Among 8 films with (11-20) faces, one with an ionisation energy of 6.60 eV is sought. The tolerance is 0.08 eV. Candidates are calculated one after the other with revPBE+D3(BJ) in CP2K. The geometries were not relaxed in these runs. They had been relaxed with PBE before. The table below shows the band gap for each candidate. These values come from earlier calculations.

<table>
<tr><th>candidate</th><th>crystal structure</th><th>film</th><th>band gap (eV)</th></tr>
<tr><td>Cs2RbTlI4(11-20)</td><td>–</td><td>11 Å, Tl at the surface</td><td>3.57</td></tr>
<tr><td>Al2GaIn2P5(11-20)</td><td>R3m</td><td>6.0 Å</td><td>0.72</td></tr>
<tr><td>AlGaO3(11-20)</td><td>R-3</td><td>4.9 Å</td><td>2.01</td></tr>
<tr><td>GaInCu2O4(11-20)</td><td>P-3m1</td><td>8.0 Å</td><td>0.18</td></tr>
<tr><td>LaGaO3(11-20)</td><td>R-3c</td><td>8.4 Å</td><td>2.62</td></tr>
<tr><td>GaIn4Sb3As2(11-20)</td><td>R3m</td><td>6.8 Å</td><td>0.46</td></tr>
<tr><td>AlH3(11-20)</td><td>R-3c</td><td>9.0 Å</td><td>2.00</td></tr>
<tr><td>InBP2(11-20)</td><td>R3m</td><td>7.4 Å</td><td>0.64</td></tr>
</table>

Earlier results cover films with (11-20) faces. In them, a higher ionisation energy usually accompanies a larger band gap. That trend guides which candidate comes next.

1. A first calculation for Al2GaIn2P5(11-20) gives 5.56 eV.
2. The result is below the target. So a crystal with a larger band gap comes next: AlGaO3(11-20), at 2.01 eV. It yields 6.63 eV.

It matches the target of 6.60 eV. The search stops after two runs.